Using ABINIT 10.8.3 and PBEsol, we sought the biaxial strain in the (0001) plane at which the Fermi velocity of ZrWC2 (P-6m2) comes to 3.22 ×10⁵ m/s, with a tolerance of 0.01 ×10⁵ m/s. The calculations are limited to -1.2, 0, +1.2 and +2.4 %.

The first run, at 0 %, gives 3.10 ×10⁵ m/s. The value is too low. With only one point, the direction is unclear, so we try +1.2 %, which gives 3.01 ×10⁵ m/s. A linear estimate from the last two runs puts the target at about −1.6 %, so we run the closest setting, −1.2 %, and get 3.22 ×10⁵ m/s. This lies close enough to the target of 3.22 ×10⁵ m/s, and the search is complete after three runs.